A hunt through films that contain selenium for a given electron affinity

Which of 11 films that contain selenium has an electron affinity of 3.426 eV, within 0.050 eV? We calculate the electron affinity for one candidate at a time, with PBE0@PBE in GPAW. A separate method, PBEsol, was used earlier to relax the crystal structures. Earlier calculations give the band gap of each candidate. The table lists them.

| candidate | crystal structure | film | band gap (eV) |
|---|---|---|---|
| ZnSe2(110) | Pa-3 | 4.4 Å | 2.7 |
| LiAsSe2(010) | Cc | 8.1 Å | 2.0 |
| Cd2SeS(11-20) | P3m1 | 4.2 Å | 3.9 |
| Na3SbSe4(001) | I-43m | 18.5 Å | 2.7 |
| Zn3TeSeS(11-20) | P3m1 | 8.1 Å | 3.5 |
| SnPbSeS(11-20) | R3m | 8.4 Å | 2.0 |
| MgZn2Te2Se(100) | Imm2 | 8.5 Å | 3.6 |
| Zn3Hg2SeS4(11-20) | – | 8 Å, Se at the surface | 3.1 |
| TeSe5(100) | C2 | 21.0 Å | 1.5 |
| MgCdSe2(110) | I-42d | 6.4 Å | 3.7 |
| Zn2TeSe(110) | – | 8 Å, Te at the surface | 3.3 |

The choice follows a trend seen in earlier results for films that contain selenium. In these crystals, the electron affinity mostly falls as the band gap rises. A larger band gap usually means a smaller electron affinity.

We start with Zn2TeSe(110). The result is 2.697 eV.

To bring the value up, we need a smaller band gap. LiAsSe2(010) has 2.0 eV and gives 4.057 eV.

The result is above the target. We turn to a crystal with a larger band gap: Zn3Hg2SeS4(11-20), at 3.1 eV. Its result is 3.702 eV.

The search ends here without a match. Going by the results so far and the rule behind the search, the wanted crystal should have a band gap between 3.1 eV and 3.3 eV. None of the untried candidates falls in that range. The closest result came from Zn3Hg2SeS4(11-20), at 3.702 eV.